The search covers 9 nitrogen interstitials in crystals that contain silicon. Target: a defect formation energy of 0.719 eV, tolerance 0.100 eV. Each candidate is calculated separately with SevenNet-l3i5 in SevenNet. Known maximum shifts of a host atom of the candidates, from earlier calculations, are as follows.

| candidate | crystal structure | defect | max. shift of a host atom (Å) |
|---|---|---|---|
| ZrSi5N8 | I-4 | N interstitial, cell of 29 atoms | 0.91 |
| ZrSi | Cmcm | N interstitial, cell of 25 atoms | 0.11 |
| Ti5SiN8 | I-4 | N interstitial, cell of 29 atoms | 0.70 |
| Si3Ge3N8 | P-6 | N interstitial, cell of 29 atoms | 0.46 |
| Si3N4 | I-43d | N interstitial, cell of 57 atoms | 0.96 |
| TiSi2 | Fddd | N interstitial, +2.4% biaxial strain in the (001) plane, cell of 37 atoms | 0.36 |
| Si2GeN4 | Cc | N interstitial, cell of 29 atoms | 0.53 |
| ZnSiN2 | R3m | N interstitial, cell of 29 atoms | 0.71 |
| Sc4Ir7Si6 | Im-3m | N interstitial, cell of 35 atoms | 0.37 |

Among nitrogen interstitials in crystals that contain silicon, maximum shift of a host atom and defect formation energy mostly rise together in earlier results: a larger maximum shift of a host atom goes with a higher defect formation energy. The search uses this.

1. Candidate 1: the N interstitial in ZrSi. Result: -0.263 eV.
2. The last value is too low. Moving to a larger maximum shift of a host atom, the next candidate is the N interstitial in TiSi2, with 0.36 Å. It gives 0.765 eV.

This is the crystal sought, and the search ends.